This search addresses the biaxial strain in the (001) plane at which SrNi2As2 (I4/mmm) attains a density of states near the Fermi level of 0.694 states/eV per atom (tolerance 0.005 states/eV per atom), using SIESTA at the RPBE level. Only the settings 0, +1, +2 and +3 % were accessible to the calculations.

The search is started at 0 %, where 0.704 states/eV per atom is obtained.

The value from the first run at an extreme setting was found to be too high, which left settings on one side only. +1 % was taken next and gave 0.679 states/eV per atom. No setting meets the tolerance. The neighbouring settings 0 % and +1 % give results either side of the target of 0.694 states/eV per atom, but neither lies close enough. The nearer is 0 %, with 0.704 states/eV per atom, and a straight line between the two results reaches 0.694 states/eV per atom at about +0.4 %.